**Locating, among crystals that contain hafnium, a crystal of given formation energy**

Among 11 crystals that contain hafnium, I looked for one with a formation energy of -3.0667 eV/atom within 0.1000 eV/atom, calculating the formation energy with r2SCAN in VASP 6.6.1 for one candidate at a time.

Table 1 lists the volume per atom of each candidate, taken from earlier calculations.

| candidate | structure | volume per atom (Å³) |
|---|---|---|
| Zr2Hf2N3 | R3m | 13.50 |
| ZrHfN2O | I4mm | 17.48 |
| HfAl2SnO6 | P4/mmm | 9.98 |
| HfTaNbN3 | P3m1 | 10.96 |
| HfNbSiC | R3m | 14.79 |
| BaSrHfSnO6 | P4/mmm | 13.97 |
| Hf2Ti2SeS7 | Cm | 21.76 |
| HfSi3O8 | Immm | 8.99 |
| ZrHfW2Mo2 | Imm2 | 18.24 |
| HfV3O8 | C2/m | 10.43 |
| Hf2Si3Ge3C2 | R3m | 17.78 |

For crystals that contain hafnium, previous results indicate that the formation energy is mostly higher when the volume per atom is larger. This guided my selection.

I began with HfV3O8 and found a formation energy of -2.9220 eV/atom.

With the result too high, I selected HfAl2SnO6, which has a smaller volume per atom of 9.98 Å³. It yielded -2.7215 eV/atom.

The result for HfAl2SnO6 moved away from the target, contrary to the rule of thumb, so the volume per atom is evidently not all that matters. I continued the search nonetheless. With the result too high, I selected HfSi3O8, which has a smaller volume per atom of 8.99 Å³. It yielded -2.9905 eV/atom.

This agrees with -3.0667 eV/atom within the tolerance, so no further candidates needed to be examined.